Target for this search: a volume per atom of 12.808 Å³ for Hf2PdH2 (I4/mmm), within 0.010 Å³, set by choosing the biaxial strain in the (001) plane. The runs are done with SevenNet-l3i5 in SevenNet. We can run the calculations at -1.5, 0, +1.5 and +3 %, and at no other settings.

The first run, at 0 %, gives 12.657 Å³. So far the result is too low. It is known that stretching a crystal usually gives it more volume. Following this, the search moves to +1.5 % and obtains 12.741 Å³. Next, +3 % is chosen as the setting nearest to +2.7 %, where a straight line through the last two runs meets the target. It gives 12.808 Å³. With this result inside the tolerance, no further runs are needed.